For GaInSb2 (P3m1), the share of Ga replaced by Al is sought at which the density comes to 5.635 g/cm³, with a tolerance of 0.030 g/cm³. Each run is a PBEsol calculation in Quantum ESPRESSO 7.5. Calculations are available only at 0, 33.3, 66.7 and 100 %.

A first calculation at 66.7 % yields 5.240 g/cm³.

The result lies below the target. To find out which way to move, a second run is made at 0 %, giving 5.632 g/cm³.

With this result inside the tolerance, the search is complete.